# Search among crystals of space group I4/mmm for a target minimum optical phonon frequency

Target: minimum optical phonon frequency of 111.9 cm⁻¹, tolerance 7.0 cm⁻¹. Candidates: 14 crystals of space group I4/mmm. Method: PBEsol. Program: VASP. Calculations are made one candidate at a time.

Values of bulk modulus for all candidates are available from earlier calculations and are given in the table.

| candidate | bulk modulus (GPa) |
|---|---|
| Cs3Rb2I3Br2 | 11 |
| Sc3GaN4 | 211 |
| Ti2VCN2 | 302 |
| Ti2Cd | 104 |
| Ti2Ag | 125 |
| SrCd2Si2 | 61 |
| V2Ga | 173 |
| TiNb2N3 | 324 |
| Pd3Mo | 244 |
| YAg2 | 88 |
| Sc2GaN3 | 210 |
| HfTi2CN2 | 276 |
| ZrTi2C3 | 247 |
| BaRu2As2 | 87 |

Selection rule, valid for crystals of space group I4/mmm: a higher bulk modulus mostly indicates a higher minimum optical phonon frequency, according to earlier results.

The first candidate is HfTi2CN2. Its minimum optical phonon frequency is 188.4 cm⁻¹.

Since the value exceeds the target, the search moves to a lower bulk modulus. V2Ga, at 173 GPa, gives 216.5 cm⁻¹.

The result for V2Ga moved away from the target, contrary to the rule of thumb. Bulk modulus therefore does not determine the outcome alone. The search continues. To lower the result, Cs3Rb2I3Br2 is chosen, whose bulk modulus is lower (11 GPa). Its value is 12.0 cm⁻¹.

A straight line through the last two results puts the target at a bulk modulus of about 90 GPa. Of the remaining candidates, YAg2 (88 GPa) comes nearest. It gives 108.9 cm⁻¹.

The search is complete: the crystal sought has been identified after four runs.